Calculations with PBEsol, run in VASP, can tell us at which biaxial strain in the (001) plane the mean nearest-neighbour distance of CsKY2Cd2N4 (I-42m) comes to 2.4488 Å, within a tolerance of 0.0010 Å. It helps to keep in mind that the calculations cover just -1.6, -0.8, 0, +0.8 and +1.6 %, and nothing beyond these settings.

A first calculation at 0 % yields 2.4411 Å.

With the current result too low, physics offers a clear hint: stretching a crystal usually moves its atoms apart. Following that hint, the search moves to +0.8 %, which gives 2.4482 Å. The target of 2.4488 Å has now been reached closely enough, and the search finishes after two runs.